**SrRuO3 (Pnma): biaxial strain in the (100) plane required for a specified volume per atom**

For SrRuO3 (Pnma), the biaxial strain in the (100) plane is varied until the volume per atom reaches 11.879 Å³ within 0.020 Å³. All runs use r2SCAN in VASP 6.6.1. Only the settings -2.4, -1.2, 0, +1.2 and +2.4 % are supported for runs.

At 0 %, the first run yields 12.078 Å³. -1.2 % is chosen next because the value is too high and stretching a crystal usually gives it more volume. The calculation returns 11.973 Å³.

The linear estimate from the last two runs is about -2.3 %. The run at -2.4 %, the closest available setting, gives 11.892 Å³. This is within the tolerance of the target, and the search ends after three runs.